This entry records a search among 13 crystals of space group C2/m for one with a band gap of 1.87 eV, within 0.10 eV. Candidates are calculated one after another with HSE06@PBE, using GPAW. These calculations start from structures that had already been relaxed with r2SCAN+D3(BJ). Each candidate's mean atomic mass is available beforehand and is given in the table.

```
candidate,mean atomic mass (u)
TeI,127.25
Zn3Bi2S2Cl8,64.12
TeBr,103.75
In2TeSe,109.05
AlSe,52.98
ZrHfS4,66.33
W2Se3S,106.11
Ga3Te2S,82.74
BiBr3,112.17
TeCl,81.53
AlB3N4,14.43
AlCl3,33.33
Ga2SeS,62.62
```

Candidates are picked using a trend seen in earlier results for crystals of space group C2/m, where a higher mean atomic mass mostly goes with a smaller band gap.

Starting with AlB3N4, the result is 4.11 eV.

This is too high, so a crystal with a higher mean atomic mass is tried next: Zn3Bi2S2Cl8, whose mean atomic mass is 64.12 u. It gives 3.70 eV.

Since this lies above the target, the next candidate is TeBr, with a higher mean atomic mass of 103.75 u. It gives 1.40 eV.

The result falls short of the target, so a crystal with a lower mean atomic mass is needed. Ga3Te2S, with 82.74 u, gives 1.56 eV.

The value is below the target. The next candidate has a lower mean atomic mass: TeCl, at 81.53 u, which gives 1.52 eV.

TeCl goes against the expected trend, moving the result away from the target. Other factors besides the mean atomic mass must matter. As the result is too low, the search moves to a lower mean atomic mass, choosing ZrHfS4 (66.33 u). This gives 1.89 eV.

The search is complete after six runs, as this is the crystal sought.